### A target density of states near the Fermi level among films that contain silicon

Which of 11 films that contain silicon has a density of states near the Fermi level of 0.416 states/eV per atom, within 0.030 states/eV per atom? The density of states near the Fermi level is calculated with PBE in SIESTA 5.4.2 for one candidate at a time.

Listed below is the mean nearest-neighbour distance of each candidate, taken from earlier calculations.

```
candidate,crystal structure,film,mean nearest-neighbour distance (Å)
Si2C(110),Imma,5.1 Å,1.84
HfCo2Si2(100),I4/mmm,7.4 Å,2.35
TiSi(001),Pnma,5.0 Å,2.49
HfCoSi(110),–,"8 Å, Co at the surface",2.38
HfCoNiSi2(100),I-4m2,7.4 Å,2.33
CoNiSiGe(001),P2_1,4.6 Å,2.37
NiPdSi2(010),–,"11 Å, Si at the surface",2.35
CoNi2Si3(001),–,"8 Å, Co at the surface",2.28
HgRu2Si(110),P4/mmm,6.2 Å,2.57
Ni3SiGe2(100),–,"8 Å, Si at the surface",2.35
TiIrSi2(010),P2_1/m,4.0 Å,2.52
```

Since earlier results for films that contain silicon show a larger mean nearest-neighbour distance mostly going with a higher density of states near the Fermi level, the candidates are chosen accordingly.

1. The first candidate is Ni3SiGe2(100), and its density of states near the Fermi level comes out as 0.535 states/eV per atom.
2. That is too high, so a crystal with a smaller mean nearest-neighbour distance comes next: CoNi2Si3(001), whose mean nearest-neighbour distance is 2.28 Å. It gives 0.436 states/eV per atom.

Since this is within the tolerance of the target value, this crystal is the one that was looked for, found after two runs.